The task: find one of 10 crystals that contain antimony whose longitudinal speed of sound is 3.37 km/s, within 0.08 km/s. We calculate candidates one by one with PET-OMAD-S in UPET 0.3.1. Earlier work gives us the mean nearest-neighbour distance for all candidates. The table collects them.

| candidate | structure | mean nearest-neighbour distance (Å) |
|---|---|---|
| TaZnSb2 | R3m | 2.63 |
| Al2GaIn2SbAs4 | Cm | 2.51 |
| Mg2AgAuSb2 | P-4m2 | 2.78 |
| Al6Sb3AsP2 | Pmm2 | 2.50 |
| WSb2O6 | Aea2 | 1.94 |
| AlB2SbAs2 | P3m1 | 2.20 |
| AlGa6Sb2As5 | Cm | 2.48 |
| AlGa3SbAs3 | Cm | 2.47 |
| Li2YSbTe3Se | Pm | 2.80 |
| Ga4Sb3P | Amm2 | 2.51 |

For crystals that contain antimony, earlier results link the two properties: when the mean nearest-neighbour distance is larger, the longitudinal speed of sound is mostly lower. We choose candidates with this in mind.

The search begins with WSb2O6, at a longitudinal speed of sound of 4.17 km/s. The result lies above the target. The next candidate needs a larger mean nearest-neighbour distance. We take AlGa3SbAs3 (2.47 Å) and get 4.61 km/s. AlGa3SbAs3 breaks the rule of thumb. Its result moves away from the target. The mean nearest-neighbour distance alone does not decide. We continue. We need a lower value, so we move to a larger mean nearest-neighbour distance. Li2YSbTe3Se has 2.80 Å and gives 3.34 km/s. That matches the target of 3.37 km/s, and we stop here after three runs.